Among 12 films with (110) faces that contain tantalum, the question is which has a work function of 4.88 eV, within 0.04 eV. To answer it, candidates are calculated in turn with PBEsol in GPAW 26.7.0. Previous calculations provide the mean nearest-neighbour distance of each candidate. They are listed in the table below.

```
candidate,crystal structure,film,mean nearest-neighbour distance (Å)
TiTaSi4(110),C2/m,6.8 Å,2.47
Ta(110),bcc,11.6 Å,2.78
TaC(110),rock salt,6.3 Å,2.13
TaW(110),Cmme,7.9 Å,2.63
Ta2W3Si10(110),–,"11 Å, Ta at the surface",2.58
TiTaC2(110),P4/mmm,6.6 Å,2.13
Zr2Ta3C5(110),–,"8 Å, Zr at the surface",2.05
TaAs(110),I4_1md,7.3 Å,2.53
Ta5Nb9Au6(110),–,"12 Å, Au at the surface",2.76
TiTaRu2(110),P4/mmm,6.5 Å,2.63
Ta2W(110),–,"14 Å, W at the surface",2.72
TaWMo(110),I4mm,6.7 Å,2.68
```

To choose among the candidates, we use what earlier results for films with (110) faces that contain tantalum show: a larger mean nearest-neighbour distance mostly comes with a larger work function.

First calculated is TaW(110), and the result is 4.12 eV. The result falls short, and the next choice is Ta(110), whose mean nearest-neighbour distance of 2.78 Å is larger. It yields 4.86 eV. The result for Ta(110), 4.86 eV, meets the target. In total the search needed two runs.